Which of 11 crystals of space group Pmn2_1 has a formation energy of -2.6185 eV/atom, within 0.1000 eV/atom? The formation energy is calculated for one candidate at a time with HSE06 in the unnamed code. The candidates and their mean nearest-neighbour distances, as found in earlier calculations, are these:

| candidate | mean nearest-neighbour distance (Å) |
|---|---|
| ZrNiSi2 | 2.44 |
| CoPtSiGe | 2.33 |
| TiNiSi2 | 2.39 |
| Ag3AsS4 | 2.32 |
| PdPtSi2 | 2.42 |
| ScGaO3 | 1.95 |
| Ag3PSe4 | 2.38 |
| NbVO4 | 1.89 |
| TiVO4 | 1.86 |
| ScInO3 | 2.14 |
| HfNiSi2 | 2.43 |

The choice of candidate follows a pattern seen earlier for crystals of space group Pmn2_1. Where the mean nearest-neighbour distance is larger, the formation energy is mostly higher as well. The first candidate is Ag3AsS4, with a formation energy of -0.1789 eV/atom. The last value is too high. A smaller mean nearest-neighbour distance points to TiVO4, at 1.86 Å, which gives -2.8457 eV/atom. A straight line through the last two results puts the target at a mean nearest-neighbour distance of about 1.90 Å. Of the remaining candidates, NbVO4 comes nearest, with 1.89 Å, and it gives -2.6684 eV/atom. That settles the search: this crystal is the one wanted.